Density of AlGaSbAs (Pmm2) as a function of biaxial strain in the (001) plane

The density of AlGaSbAs (Pmm2) was to be brought to 4.865 g/cm³, within 0.006 g/cm³, by choice of the biaxial strain in the (001) plane. The runs used PBEsol in Quantum ESPRESSO. The set of settings was fixed in advance at -2.4, -1.6, -0.8 and 0 %, so runs could be made at these values only.

The first run, at 0 %, gave 4.734 g/cm³. So far the value had been too low. It is known that stretching a crystal usually lowers its density. On that basis -0.8 % was chosen next, and it gave 4.774 g/cm³. From the last two runs, a linear estimate pointed to about -2.62 %. At -2.4 %, the nearest setting available, the result was 4.861 g/cm³. This was close enough to 4.865 g/cm³, and the search was closed after three runs.